Using LDA (VWN) in FLEUR MaX-R8.1, we determine the number of layers at which MoSe2 (P6_3/mmc) attains a band gap of 0.886 eV, to within 0.040 eV. All crystal structures are relaxed beforehand with PBE+D3(BJ). We compute this quantity only at 1, 2, 3 and 5 layers.

A first calculation at 2 layers gives 1.058 eV.

Being too high, this result needs a second run to indicate the direction. At 3 layers, we obtain 0.883 eV.

This run satisfies the tolerance and completes the search.